Finding the pressure that gives HfS2 (CdI2 type) a chosen lattice parameter c

The question is which pressure brings the lattice parameter c of HfS2 (CdI2 type) to 5.66 Å within 0.02 Å. It is answered by runs with rVV10 in the unnamed code. Runs are possible only at 0, 2, 4 and 8 GPa.

The first run is at 0 GPa and gives 5.85 Å.
So far the value is too high. It is known that pressure usually shortens the lattice parameters. This points to 2 GPa as the next setting. The result is 5.67 Å.
This is within the tolerance. The search ends.